The question is at which strain along [110] under uniaxial stress the mean nearest-neighbour distance of Ba2TiSnO6 (P4mm) reaches 2.129 Å, within 0.001 Å. I answered it with PBEsol calculations in VASP 6.6.1. The calculations can only be done at -1.5, 0, +1.5 and +3 %. Any answer has to come from that set.

Starting at +1.5 %, the result is 2.137 Å. The current value is too high, and stretching a crystal usually moves its atoms apart. That makes 0 % the sensible next step. It gave 2.136 Å. Right direction, not enough distance. Going further to -1.5 % gives 2.129 Å. Good enough, as it's inside the tolerance, and the search ends there.